### Target minimum direct gap for Al2GaBN4 (Pm) and the pressure that gets there

Aim: find the pressure at which Al2GaBN4 (Pm) has a minimum direct gap of 3.327 eV, within 0.020 eV. The runs use AM05 in SIESTA. These runs used structures relaxed previously with PBE. For reference, the available settings are 0, 3, 6 and 12 GPa, and no others.

At 6 GPa the calculation returns 3.470 eV. Too high so far. A second run at 0 GPa is needed to see which way to move. Result: 3.268 eV. The last two runs, joined by a straight line, point to roughly 1.8 GPa. Running at 3 GPa, the nearest available, gives 3.372 eV. No setting hits the target. 0 GPa and 3 GPa are neighbours and 3.327 eV lies between their results, but neither is within the tolerance. Closest is 3 GPa at 3.372 eV. A straight line between the two reaches 3.327 eV at about 1.7 GPa.